Calculations with PBE in VASP are used to find the share of V replaced by Sn at which the density of VO2 (rutile) equals 6.00 g/cm³ within 0.10 g/cm³. Runs are restricted to 0, 25, 50, 75 and 100 %, and the search is confined to these settings.

First, 25 %: the run gives 5.19 g/cm³. The value is too low. One run gives no direction, so the next run is at 0 %, giving 4.60 g/cm³. Drawing a straight line through the last two results puts the target near 59 %. The run at 50 %, the nearest setting, gives 5.70 g/cm³. The last two runs, joined by a straight line, point to about 64 %. At 75 %, the nearest available setting, the result is 6.18 g/cm³. No available setting meets the tolerance. The target of 6.00 g/cm³ falls between the results of the adjacent settings 50 % and 75 %, with 75 % the closer at 6.18 g/cm³. By linear interpolation the target would be reached at about 66 %.